NaSbF6 (Fm-3m): adjusting pressure to reach a set band gap

At what pressure does NaSbF6 (Fm-3m) have a band gap of 5.24 eV, within 0.02 eV? rev-vdW-DF2 runs in VASP are used to find out. All crystals were relaxed with r2SCAN first. Runs are possible only at 0, 1.5, 3 and 6 GPa.

At 0 GPa, the first result is 5.17 eV. Run one took an extreme setting and fell short. Settings on one side are all that is left. Trying 1.5 GPa gives 5.25 eV.

Close enough to 5.24 eV. The search stops after two runs. Exactly 5.24 eV lies at about 1.31 GPa, interpolating between runs.